We look for the strain along [001] under uniaxial stress that brings the mean nearest-neighbour distance of AlRu (CsCl type) to 2.5944 Å (tolerance 0.0008 Å), calculating with PBE in VASP 6.6.1. Calculations can be done at -2.4, -1.2, 0, +1.2 and +2.4 % and at no other setting.

Run one is at 0 % and yields 2.6009 Å. We are too high at the moment. Since stretching a crystal usually moves its atoms apart, −2.4 % is the sensible next step. It comes out at 2.5939 Å. That matches 2.5944 Å within the tolerance, so no more runs are needed.